For GeSb2Te4 (I-4m2), I searched for the pressure that gives a mean nearest-neighbour distance of 2.918 Å within 0.002 Å, using calculations with LDA in CP2K. Only 0, 0.5, 1 and 2 GPa could be used as settings in my runs.

The first calculation was at 0 GPa, and the result was 2.960 Å. Because pressure usually brings the atoms closer together, and my value was too high, I tried 0.5 GPa next and obtained 2.949 Å. A straight line through the last two runs reaches the target at about 1.91 GPa. The nearest setting I could use was 2 GPa, and it gave 2.919 Å. The result is within the tolerance, which ended the search after three runs.